Which pressure gives TiSnPb2O6 (P4/mmm) a lattice parameter a of 3.9525 Å, within 0.0050 Å? Each run is a PBE calculation in VASP 6.6.1. Calculations can be done at 0, 5, 10 and 15 GPa only.

Starting at 0 GPa, the result is 4.0603 Å. The value so far is too high. Since pressure usually shortens the lattice parameters, the next setting is 5 GPa, which gives 4.0194 Å. Drawing a straight line through the last two results gives about 13.2 GPa. 15 GPa is the nearest setting and yields 3.9522 Å. Result at 15 GPa: 3.9522 Å, which meets the target.

Runs, in the order made:

| pressure (GPa) | a (Å) |
|---|---|
| 0 | 4.0603 |
| 5 | 4.0194 |
| 15 | 3.9522 |